# Target minimum direct gap within crystals of four elements

This search covers 9 crystals of four elements. It seeks a minimum direct gap of 0.7 eV (tolerance 0.1 eV) and calculates it with PBE+rVV10L in VASP for one candidate at a time. Before these calculations, each structure was relaxed with rVV10.

The table gives the known mean atomic mass for every candidate.

```
candidate,structure,mean atomic mass (u)
WMo3Se6S2,P3m1,84
ScGe2SbTe5,P3m1,106
AlGaB2P4,Pmm2,30
AlGaB2As4,Pmm2,52
GeSb2Te2Se2,R3m,104
Ge2BiSbTe5,P3m1,124
GaAsP2Se6,R3,68
AlGaB2N4,Pmm2,22
WMoTe2Se2,P-6m2,115
```

The choice is guided by earlier results for crystals of four elements: where the mean atomic mass is higher, the minimum direct gap is mostly smaller.

Ge2BiSbTe5 is run first and yields 0.5 eV. The result falls short, so the search moves to a lower mean atomic mass: WMoTe2Se2 (115 u) yields 0.7 eV. The match to 0.7 eV identifies this crystal as the one sought. Two runs were made in all.